For RbHf2GaO6 (P4/mmm), what pressure gives a change in volume per atom of -4.267 % within 0.200 %? Calculations with PET-MAD-S 1.6, done in UPET 0.3.1, will tell us. Only a fixed set of settings is available for the runs, namely 2.5, 5, 7.5 and 10 GPa.

At 5 GPa, the starting point, the calculation yields -2.935 %. The result lies above the target, but from a single run the right direction is unknown. A run at 2.5 GPa gives -1.528 %.

From a linear estimate based on the last two runs, about 7.4 GPa should reach the target. The closest setting available is 7.5 GPa, giving -4.241 %. That is close enough to the target of -4.267 %, and no further runs were needed. In total the search took three runs.